### Ionisation energy across films with (100) faces that contain carbon

Among 8 films with (100) faces that contain carbon, I searched for one with an ionisation energy of 5.437 eV, within 0.080 eV. The calculations used HSE06@PBE in GPAW 26.7.0, one candidate per run. The geometries come from an earlier relaxation with PBEsol. That is not the method behind the values here.

Earlier calculations give the band gap of each candidate. Here they are:

\begin{tabular}{lrrr}
\hline
candidate & crystal structure & film & band gap (eV) \\
\hline
Si3GeC2(100) & C2 & 14.9 Å & 0.7 \\
RbC2N3(100) & Pbcm & 8.6 Å & 5.7 \\
CsCNO(100) & Pnma & 11.7 Å & 5.7 \\
Sr2CN2Cl2(100) & C2/m & 14.3 Å & 4.4 \\
Nb2SeCO2(100) & P2\_1 & 16.3 Å & 1.3 \\
Sr2Li2TeC(100) & Pmn2\_1 & 8.2 Å & 0.6 \\
Si5Ge2C3(100) & C2 & 15.3 Å & 0.9 \\
Si2CN4(100) & Aea2 & 8.3 Å & 5.0 \\
\hline
\end{tabular}

Earlier results for films with (100) faces that contain carbon show that those with a larger band gap mostly have a higher ionisation energy. I used that to choose among the candidates.

I started with Sr2Li2TeC(100), which gives 2.775 eV. This falls short. Si2CN4(100) has a larger band gap, 5.0 eV, so I tried it next. It gives 7.392 eV. The result is above the target. I moved to a crystal with a smaller band gap, Nb2SeCO2(100) with 1.3 eV. It comes out at 6.711 eV. Too high, so I picked Si3GeC2(100), whose band gap is smaller at 0.7 eV. Its result is 5.480 eV. So this is the crystal that meets 5.437 eV.